# Which strain along [0001] under uniaxial stress gives Ti4AlN3 (P6_3/mmc) the wanted volume per atom

I looked for the strain along [0001] under uniaxial stress that gives Ti4AlN3 (P6_3/mmc) a volume per atom of 10.948 Å³, allowing 0.020 Å³ either way. The calculations use PET-MAD-S 1.6+D3(BJ) in UPET 0.3.1. The available runs cover -3, -1.5, 0, +1.5 and +3 % and nothing in between.

The first run, at 0 %, gives 11.111 Å³.

At this point the value was too high, and it is known that stretching a crystal usually gives it more volume. Following that, I tried −1.5 %, which gave 11.028 Å³.

From a straight line through the last two runs I expect the target near −2.9 %, so I go to −3 %, the closest available. The result is 10.949 Å³.

That is close enough, so no further runs were needed.